The aim here is a lattice parameter b of 5.581 Å for Na4TeO5 (P-1), to within 0.020 Å, by adjusting the pressure. Each trial is a calculation with PET-OMat-S+D3(BJ) in UPET 0.3.1. The calculations can only be carried out at a fixed set of settings, namely 0, 4, 8, 12 and 16 GPa.

A first calculation at 0 GPa yields 5.691 Å. It is known that pressure usually shortens the lattice parameters. Because the result obtained so far is too high, the next run uses 8 GPa, and it yields 5.470 Å. A linear estimate from the last two runs puts the target near 4.0 GPa. The nearest setting we can use is 4 GPa, and it yields 5.569 Å. The value now falls within the accepted range around the target, so the search is complete after three runs.